At which biaxial strain in the (11-20) plane does the mean nearest-neighbour distance of Zn2TeSe (P3m1) reach 2.5204 Å, within 0.0010 Å? We answer this with PBE calculations in GPAW 26.7.0. The choice of settings is limited to -0.75, 0, +0.75 and +1.5 %.

Starting at +1.5 % gives 2.5477 Å. The value so far is too high. Since stretching a crystal usually moves its atoms apart, the next run uses +0.75 %. It gives 2.5394 Å.

Fitting a straight line to the last two results puts the target near -0.97 %. The run at -0.75 %, the nearest setting, gives 2.5204 Å. The result lies within the tolerance, and the target of 2.5204 Å is met after three runs.